The aim of this part of the work was to locate the biaxial strain in the (001) plane for which the minimum direct gap of Li2O (antifluorite) equals 8.216 eV within a tolerance of 0.020 eV. The calculations were carried out with G0W0@PBEsol in VASP 6.6.1. The geometries underlying these results were relaxed with PBEsol in a preceding step. Since runs are possible only at -3, -2, -1 and 0 %, the answer is restricted to these values.

The first calculation, at 0 %, gives 7.920 eV. The opening run used an extreme setting and fell short of the target. This left settings on only one side to test, so -1 % was tried next and yielded 8.067 eV.

The straight line defined by the last two results crosses the target at approximately -2.0 %, so the next run was made at -2 %, the nearest available setting. It yields 8.212 eV. This is close enough to the target of 8.216 eV to fall within the tolerance, which ended the search.